# Search over strain along [001] under uniaxial stress for a chosen volume per atom in Sr3V2O7 (I4/mmm)

Runs with PET-OMAD-S in UPET are used to find the strain along [001] under uniaxial stress at which Sr3V2O7 (I4/mmm) has a volume per atom of 12.174 Å³, to within 0.010 Å³. Calculations are available only at the following settings: -2, -1, 0, +1 and +2 %.

A first calculation at 0 % gives 12.055 Å³. It is known that stretching a crystal usually gives it more volume. With the current value too low, the next run therefore uses +1 % and returns 12.111 Å³.

The last two runs, joined by a straight line, point to about +2.1 %. The nearest setting that can be used is +2 %, giving 12.170 Å³. This value is acceptable, being within the tolerance, and the search concludes with three runs in all.

All of the runs mentioned so far are collected below, in the sequence in which they were made.

\begin{tabular}{lr}
\hline
strain (\%) & volume per atom (Å³) \\
\hline
0 & 12.055 \\
1 & 12.111 \\
2 & 12.170 \\
\hline
\end{tabular}